This section follows a search for the biaxial strain in the (0001) plane at which the minimum direct gap of CaSb2O6 (P-31m) equals 3.288 eV within 0.040 eV, using rev-vdW-DF2 in VASP 6.6.1. Runs exist for -4.5, -3, -1.5 and 0 % and for no other settings, so the question has to be answered on this grid.

The first run, at 0 %, gives 2.952 eV. Since the first run, made at the end of the range, gave a value that was too low, every setting that could raise it lies on the same side. We take −1.5 % next and find 3.289 eV. This agrees with the target within the tolerance, which concludes the search.